At which biaxial strain in the (0001) plane does the density of states near the Fermi level of WP (WC type) come to 0.421 states/eV per atom, within a tolerance of 0.006 states/eV per atom? Calculations with TPSS, carried out in Quantum ESPRESSO, are used to answer this. The calculations were performed on crystal structures that had first been relaxed with PBEsol. Runs were possible at -3, -1.5, 0, +1.5 and +3 % only, and the discussion below is confined to these settings.

The first calculation, at 0 %, gives 0.385 states/eV per atom. Because the value is too low and one run does not show which way to move, a second setting, +3 %, is tried. The result there is 0.471 states/eV per atom. The straight line defined by the last two results crosses the target at roughly +1.3 %. The run at +1.5 %, the nearest setting, gives 0.422 states/eV per atom. This lies within the tolerance, and the search therefore ends after three runs.